### Determination of the strain along [0001] under uniaxial stress at which LaScO3 (P6_3/mmc) attains a target minimum direct gap

The strain along [0001] under uniaxial stress at which the minimum direct gap of LaScO3 (P6_3/mmc) reaches 3.32 eV, within 0.01 eV, was sought by calculations at the PBEsol level with VASP. Calculations can be performed only at the following settings: 0, +1, +2 and +3 %.

Initially, 0 % was used, and 3.36 eV was obtained. A value above the target was obtained in the first run, which used a setting at one end of the range. The search is therefore continued on the one remaining side, with +2 %. The result is 3.29 eV.

A straight line through the last two runs reaches the target at about +1.1 %. The nearest available setting, +1 %, was used next and gave 3.32 eV. This lies within the tolerance, and the search is ended.